The task is to find which of 11 crystals of two elements comes to a mean nearest-neighbour distance of 2.1240 Å, allowing 0.0400 Å. The candidates are calculated with r2SCAN+rVV10 in the unnamed code, one at a time.

The following table gives the mean atomic mass of all candidates, which is known beforehand.

| candidate | mean atomic mass (u) |
|---|---|
| Ba3Ni (Cmmm) | 117.67 |
| CdBi2 (I4/mmm) | 176.79 |
| In2O3 (Pbcn) | 55.53 |
| NiSe2 (Pa-3) | 72.21 |
| CuMo (R-3m) | 79.75 |
| InAg4 (P-6m2) | 109.26 |
| TaSe2 (CdI2 type) | 112.96 |
| InTe (R3m) | 121.21 |
| CrB4 (Immm) | 19.05 |
| CoRe3 (P6_3/mmc) | 154.39 |
| PtRu2 (P-62m) | 132.41 |

For crystals of two elements, previous calculations suggest that a higher mean atomic mass usually goes together with a larger mean nearest-neighbour distance. The search made use of this trend.

TaSe2 is calculated first, with a result of 2.5926 Å. The value is too high. The next choice is therefore In2O3, which has a lower mean atomic mass of 55.53 u, and its result is 2.1366 Å. The result is within the tolerance, which means this crystal is the answer, found after two runs.